To find the share of Sr replaced by Ca that brings the mean nearest-neighbour distance of Sr3PbO (Pm-3m) to 2.60 Å within 0.01 Å, a series of WC calculations was run in SIESTA. Calculations are, however, available only at 0, 33.3, 66.7 and 100 %, so the answer must be drawn from these settings alone.

The first run, at 33.3 %, gives 2.70 Å. The result lies above the target, but one run cannot indicate the direction to move. A second run at 66.7 % gives 2.65 Å. The direction was correct and the distance insufficient. A run at 100 %, further along, gives 2.60 Å. The target of 2.60 Å is thereby met to within the tolerance, and the search stops here.

The table that follows sets out all of these runs in the sequence in which they were performed.

| share replaced (%) | mean nearest-neighbour distance (Å) |
|---|---|
| 33.3 | 2.70 |
| 66.7 | 2.65 |
| 100 | 2.60 |